The task is to find the biaxial strain in the (100) plane at which the in-plane stress of Co2AuSn (P4/mmm) reaches −2.763 GPa, within 0.500 GPa. Calculations with PET-OMat-S in UPET 0.3.1 answer it. Only -2, -1, +1 and +2 % can be used. Other settings are not available for runs.

The search starts at +1 %. The result is 2.180 GPa. The value so far is too high. It is known that more stretching needs more tensile stress. The next setting is therefore −1 %. It gives −2.513 GPa. This lies within the tolerance. The search took two runs.